Among 11 crystals of space group R3, we look for one whose elastic constant C44 equals 36.9 GPa within 2.0 GPa. MACE calculates the elastic constant C44 at the MACE-MPA-0+D3(BJ) level for one candidate at a time. We already know the formation energy of each candidate from earlier calculations, listed here.

| candidate | formation energy (eV/atom) |
|---|---|
| Mg3ZnSi2Sn2O12 | -2.470 |
| Al3GaS6 | -1.028 |
| SnPbBi2O6 | -1.498 |
| LuScAl2O6 | -3.525 |
| Y3GaO6 | -3.278 |
| NaLiTaNbO6 | -2.757 |
| MgZn3Si2Sn2O12 | -2.167 |
| LaLuSc2O6 | -3.777 |
| ScGaIn2O6 | -2.325 |
| Lu3GaO6 | -3.412 |
| Mg2TiGeO6 | -2.758 |

For crystals of space group R3, earlier results link a higher formation energy to a lower elastic constant C44 in most cases, and the search follows this trend.

First, LaLuSc2O6 yields 71.1 GPa.

The result exceeds the target. We move to a higher formation energy and take Mg3ZnSi2Sn2O12 (-2.470 eV/atom), which yields 53.6 GPa.

Fitting a straight line to the last two points gives a formation energy of roughly -1.223 eV/atom. Of the remaining crystals, Al3GaS6 comes closest at -1.028 eV/atom. It yields 35.9 GPa.

This crystal satisfies the target of 36.9 GPa within the tolerance, and the search closes after three runs.